**Search among films that contain zinc for a target ionisation energy**

The question was which of 16 films that contain zinc had an ionisation energy of 5.46 eV, within 0.10 eV. It was answered by PBE calculations in SIESTA 5.4.2, one candidate after another. The structures used here had first been relaxed with PBEsol. The band gap of each candidate was known from earlier calculations and is listed below.

```
candidate          crystal structure                   film  band gap (eV)
Zn2SeS(100)                   Pmn2_1                  5.8 Å          2.971
Zn3CdHgS5(11-20)                 R3m                  3.9 Å          2.708
Zn2CdHgS4(010)                    Cm                  3.9 Å          2.827
ZnBe3O4(110)                    Amm2                  3.9 Å          3.624
ZnCd2S3(100)                      C2                  6.0 Å          2.265
MgZnHgTe3(100)                  Imm2                 11.2 Å          1.501
MgZnHF3(110)                    Cmcm                 13.5 Å          5.493
ZnSiAs2(110)                   I-42d                  4.0 Å          1.234
Zn2TeS(11-20)                    R3m                  4.0 Å          3.144
Mg3ZnO4(110)                  P4/mmm                 10.6 Å          2.713
Zn3Hg2SeS4(11-20)                R3m                  7.9 Å          1.938
Zn4CdSe5(100)                  I-4m2                  6.1 Å          1.977
BaSrZn2S2O2(010)                Amm2                  5.8 Å          2.287
MgZn2CdS4(11-20)                P3m1                  3.9 Å          3.275
ZnWO4(001)                         –  7 Å, O at the surface          2.208
ZnSiN2(100)                   Pna2_1                 10.5 Å          2.135
```

In earlier results for films that contain zinc, those with a larger band gap mostly also had a higher ionisation energy, and this trend guided the search.

The search began with ZnWO4(001), whose ionisation energy came out as 7.52 eV. Since the value was too high, ZnSiAs2(110) was calculated next, as its band gap of 1.234 eV was smaller. The result was 5.44 eV. This crystal met the target of 5.46 eV and was therefore the one sought.